### Finding the biaxial strain in the (10-10) plane that gives NaLiTaNbO6 (R3) its target volume per atom

This memo tracks a search: for NaLiTaNbO6 (R3), what biaxial strain in the (10-10) plane brings the volume per atom to 11.44 Å³ within 0.03 Å³? Each run uses PET-OMAD-S in UPET. We can run the calculations at -1, 0, +1 and +2 % and at no other settings.

Our first run is at 0 %. It comes out at 11.34 Å³.

So far the result is too low. We know that stretching a crystal usually gives it more volume, so that points to +2 % as the next setting. It gives 11.66 Å³.

The straight line through the two most recent runs hits the target around +0.6 %. At +1 %, the nearest available setting, we get 11.50 Å³.

This one does not converge on a setting. The target, 11.44 Å³, lies between what 0 % and +1 % give, and both are outside the tolerance. +1 % comes closest with 11.50 Å³. Linear interpolation suggests about +0.6 % would hit it.

All of the runs mentioned so far are summarised below, in the sequence in which they were made.

\begin{tabular}{lr}
\hline
strain (\%) & volume per atom (Å³) \\
\hline
0 & 11.34 \\
2 & 11.66 \\
1 & 11.50 \\
\hline
\end{tabular}